### TiSiGe (Fdd2): finding the right share of Ge replaced by Al for a target density of states near the Fermi level

Looking for the share of Ge replaced by Al that puts the density of states near the Fermi level of TiSiGe (Fdd2) at 0.56 states/eV per atom to within 0.02 states/eV per atom, using PW91 calculations in GPAW. The available settings are limited to 0, 25, 50, 75 and 100 %, and the answer must be sought among these.

At 0 % the first run comes out at 0.37 states/eV per atom.

Since the first run already used an extreme setting and its value was too low, the search can only move one way. 25 % is next and gives 0.46 states/eV per atom.

The linear estimate says about 53 %. We ran the nearest available setting, 50 %, and got 0.56 states/eV per atom.

Good enough. At 50 % the result is 0.56 states/eV per atom, so we stop here after three runs.